Which of these 10 crystals of two elements reaches a minimum direct gap of 5.916 eV, within 0.200 eV? We find out by running mBJ in VASP on one candidate after another. For the structures, we relied on a prior relaxation with PBEsol.

The mean atomic mass is already known for every candidate, as listed below.

```
candidate         mean atomic mass (u)
Ga2O3 (R-3c)                     37.49
CsAu (CsCl type)                164.94
CaC2 (I4/mmm)                    21.37
Si5Ge (I-4m2)                    35.51
Si5Ge7 (Cm)                      54.07
CO2 (P6_322)                     14.67
Si3N4 (P6_3/m)                   20.04
InS (Pnnm)                       73.44
SbS2 (C2/c)                      61.96
Ta2O5 (Pmm2)                     63.13
```

Earlier results give a guide for crystals of two elements: when the mean atomic mass is higher, the minimum direct gap is mostly smaller.

Starting with Ga2O3, we get 5.087 eV. Too low, so we move to a lower mean atomic mass and try CaC2 (21.37 u), which gives 3.248 eV. Contrary to the tendency, the result for CaC2 moves away from the target. Other factors besides the mean atomic mass matter, and we go on. Since the result is below the target, we pick CO2, with a lower mean atomic mass of 14.67 u. Result: 7.655 eV. The value is too high. Going to a higher mean atomic mass, the next candidate is Si3N4 at 20.04 u, giving 5.896 eV. Close enough to 5.916 eV. This crystal is the one we were after.